Minimum direct gap screening across crystals that contain germanium

Calculations with G0W0@PBEsol in VASP 6.6.1, done one candidate at a time, were used to find which of 11 crystals that contain germanium has a minimum direct gap of 1.234 eV, within 0.030 eV. Before these calculations, all crystal structures were relaxed with rVV10.

The table lists the candidates and their mean atomic mass, which is known in advance.

| candidate | mean atomic mass (u) |
|---|---|
| Ge4TeSeS2 (Pm) | 70.15 |
| GeSe (wurtzite) | 75.80 |
| GeSnC2 (P-6m2) | 53.84 |
| GeS (Pnma) | 52.34 |
| Ge2Sb2Te5 (P-3m1) | 114.09 |
| GeSnSe2 (Pmn2_1) | 87.32 |
| GeSnSe2 (Pmc2_1) | 87.32 |
| GeSe (Pnma) | 75.80 |
| GeSiC2 (P-6m2) | 31.18 |
| Ge4Se3S (Pm) | 69.94 |
| GeS (Cmcm) | 52.34 |

Earlier results for crystals that contain germanium show that those with a higher mean atomic mass mostly have a smaller minimum direct gap. That guides the choice here. Starting with GeS (Pnma), the minimum direct gap comes out as 1.732 eV. Too high, so next a crystal with a higher mean atomic mass: GeSe (Pnma) (75.80 u), which gives 1.237 eV. That is close enough to 1.234 eV to be within the tolerance, so this crystal is the one sought.